Search for the pressure that yields a target lattice parameter c in Sr2ZrTiO6 (I4/m)

This search addresses the pressure at which Sr2ZrTiO6 (I4/m) attains a lattice parameter c of 8.051 Å (tolerance 0.003 Å), using LAMMPS 22 Jul 2025 at the rigid-ion Morse level. Only the settings 0, 1.5, 3 and 6 GPa were accessible to the calculations.

A value of 8.089 Å results from the initial calculation at 0 GPa.

Because pressure usually shortens the lattice parameters and the current value was too high, 1.5 GPa was chosen for the next run, giving 8.071 Å.

Linear estimation based on the last two runs gives a setting of about 3.2 GPa. The run at 3 GPa, the closest available, results in 8.053 Å.

This result is within the tolerance, so the search was concluded.